At what pressure does the minimum optical phonon frequency of HfRh3 (Cu3Au type) reach 135.17 cm⁻¹, within 1.00 cm⁻¹? We answer this with PBEsol calculations in GPAW. Runs are limited to 0, 5, 10, 15 and 20 GPa, and no intermediate settings are available.

The initial calculation at 20 GPa yields 159.64 cm⁻¹.

A value that is too high at the outermost setting leaves only one direction for the search. The next run therefore used 15 GPa, and the value obtained was 154.28 cm⁻¹.

Drawing a straight line through the two most recent points gives about -2.8 GPa for the target. The closest setting we can use is 0 GPa, and it yields 135.82 cm⁻¹.

The target value is thus reached within the tolerance, and the search ends at this point.